**Biaxial strain in the (0001) plane as a handle on the band gap of BaSr3F8 (R-3m)**

The task is to find the biaxial strain in the (0001) plane that brings the band gap of BaSr3F8 (R-3m) to 6.908 eV, within 0.006 eV, using WC in SIESTA. Just so it's clear where the structures come from, they had been relaxed with PBEsol beforehand, not with the method used for these values. Our options for the calculation are -1, -0.5, 0, +0.5 and +1 %. Any answer has to be one of these.

At -1 %, the first calculation comes out at 6.950 eV. Look at where we started: an end of the range, and the value was already too high. Only one direction is left, so we go to 0 %, which gives 6.893 eV.

Somewhere between -1 % and 0 % the target must be crossed, so we take -0.5 % and get 6.922 eV. So the search ends without a hit. -0.5 % and 0 % are neighbours, and 6.908 eV falls between their results, but neither is within the tolerance. The closer one is -0.5 %, at 6.922 eV. A straight line between the two reaches 6.908 eV at about -0.26 %.